The question for GeO2 (rutile) is at which thickness of a film with (100) faces its electron affinity reaches 6.235 eV, within 0.020 eV. We answer it with PBE calculations in VASP. The setup allows runs at 4.5, 6.7, 8.9 and 11.2 Å only, and nothing in between.

Our first calculation was done at 11.2 Å. It gives 6.497 eV.

The first run already used the setting at the end of the range, and its value came out too high. Only settings on one side remain, so the next run used 6.7 Å, which gave 6.248 eV. That result falls inside the tolerance, and the search ends after two runs.